**Screening crystals of two elements for a crystal with a given density**

Which of 12 crystals of two elements has a density of 2.11 g/cm³, within 0.30 g/cm³? We calculate the density one candidate at a time with HSE03 in VASP. Below, each candidate appears with its mean atomic mass, which is already known.

```
candidate     structure  mean atomic mass (u)
HgSe        zinc blende                 139.8
BeTe        zinc blende                  68.3
GaP         zinc blende                  50.3
InAs        zinc blende                  94.9
SiO2              I-42d                  20.0
MgS            wurtzite                  28.2
HgS             WC type                 116.3
K2S        antifluorite                  36.8
EuS           rock salt                  92.0
SiC         zinc blende                  20.0
BN          zinc blende                  12.4
HfC           rock salt                  95.3
```

Among crystals of two elements, a higher mean atomic mass has mostly gone with a higher density in earlier results, and this guides which candidate we try.

For BeTe, the first crystal calculated, the density is 5.04 g/cm³. The last value is too high. A lower mean atomic mass points to MgS, at 28.2 u, which gives 2.06 g/cm³. This crystal meets the target, and the search ends after two runs.